# A target minimum direct gap among crystals of space group P-4m2

This section searches 10 crystals of space group P-4m2 for a minimum direct gap of 1.962 eV, with a tolerance of 0.090 eV. Each candidate is calculated in turn with G0W0@PBE using ABINIT 10.8.3. All calculations start from structures relaxed beforehand with PBE.

The table below lists each candidate together with its mean atomic mass, which is known beforehand.

\begin{tabular}{lr}
\hline
candidate & mean atomic mass (u) \\
\hline
YNbO4 & 41.0 \\
AlInP2 & 50.9 \\
LaNbO4 & 49.3 \\
MgZnTe2 & 86.2 \\
Zn2TeSe & 84.3 \\
GeSnO4 & 42.6 \\
ZrHfSe4 & 97.6 \\
ScGaN2 & 35.7 \\
Cd2TeS & 96.1 \\
TaAlO4 & 45.3 \\
\hline
\end{tabular}

Among crystals of space group P-4m2, a higher mean atomic mass mostly goes with a smaller value of minimum direct gap, according to earlier results. The search makes use of this.

First, ScGaN2 is calculated, giving a minimum direct gap of 3.427 eV. The result lies above the target. The search therefore moves to AlInP2, whose mean atomic mass is higher at 50.9 u, and obtains 2.293 eV. Because the result is too high, Zn2TeSe is calculated next. Its mean atomic mass of 84.3 u is higher, and it yields 1.438 eV. No untried candidate has a mean atomic mass between 50.9 u and 84.3 u, which is the range that the guiding rule and the results so far indicate for the wanted crystal. The search therefore stops at this point. Its closest result was the value of 2.293 eV for AlInP2.